Among 10 crystals that contain thorium, the search looks for one whose elastic constant C11 comes to 122.42 GPa, give or take 4.00 GPa, calculating candidates one by one with SevenNet-l3i5 in SevenNet. Each candidate's formation energy has been calculated before, and those values are collected below.

| candidate | formation energy (eV/atom) |
|---|---|
| ThMn2Ge2 (I4/mmm) | -0.496 |
| ThNi2P2 (P4/nmm) | -1.049 |
| ThNiSn (half-Heusler) | -0.704 |
| ThSeO (P4/nmm) | -2.918 |
| ThPtSn (half-Heusler) | -1.069 |
| Th3Pb2 (P4/mbm) | -0.273 |
| ThPdSn (half-Heusler) | -0.872 |
| Th2Ag (I4/mcm) | -0.070 |
| Th2Al (I4/mcm) | -0.235 |
| Th5Sb3 (P6_3/mcm) | -0.686 |

Past results for crystals that contain thorium suggest that a higher formation energy mostly comes with a lower elastic constant C11. The search leans on that tendency when picking candidates.

The first candidate is ThPdSn, and its elastic constant C11 comes out at 136.98 GPa.

That is too high, so the next candidate should have a higher formation energy: Th5Sb3, with -0.686 eV/atom. It gives 121.86 GPa.

This is within the tolerance of the target value, so this crystal is the answer.